Crystals that contain tin with a given minimum direct gap

Target: a minimum direct gap of 3.19 eV (within 0.10 eV) among 10 crystals that contain tin. Candidates are calculated one at a time with r2SCAN using GPAW 26.7.0.

Each candidate with its known mean atomic mass:

\begin{tabular}{lrr}
\hline
candidate & structure & mean atomic mass (u) \\
\hline
SnSeS & Imma & 76.6 \\
Zr2SiSnO8 & Imm2 & 38.1 \\
Zr3SnPb2O9 & P4/mmm & 63.4 \\
Si14GeSn & P-42m & 36.5 \\
SnO2 & P1 & 50.2 \\
ZnCuAgSnS4 & I-4 & 60.5 \\
Sn4Pb2Se5S & Cm & 109.7 \\
Si3SnO8 & P2/m & 27.6 \\
SiSnSe4 & I-4 & 77.1 \\
Si2Ge3Sn & Cc & 65.5 \\
\hline
\end{tabular}

In earlier results for crystals that contain tin, those whose mean atomic mass is higher mostly have a smaller minimum direct gap. The selection follows this rule, restricted to crystals that contain tin.

First candidate: Si3SnO8, giving 3.97 eV. Above target, so a higher mean atomic mass is needed. Zr2SiSnO8, at 38.1 u, gives 3.13 eV. This crystal is the one sought, and the search ends after two runs.